**Dependence of the minimum optical phonon frequency of SrB6 (Pm-3m) on strain along [110] under uniaxial stress**

Target: a minimum optical phonon frequency of 171.14 cm⁻¹ ± 0.70 cm⁻¹ for SrB6 (Pm-3m). Parameter varied: strain along [110] under uniaxial stress. Method: r2SCAN, VASP. The available settings are limited to -2.25, -1.5, -0.75 and 0 %, and each run uses one of these.

The first run is made at -2.25 % and gives 157.91 cm⁻¹.

Since the result at the extreme setting was already too low, the search continues on the one remaining side with -0.75 %, which gives 167.13 cm⁻¹.

The last two runs, joined by a straight line, place the target at about -0.10 %. At 0 %, the nearest setting available, the result is 171.26 cm⁻¹.

With this result inside the tolerance, the search is concluded.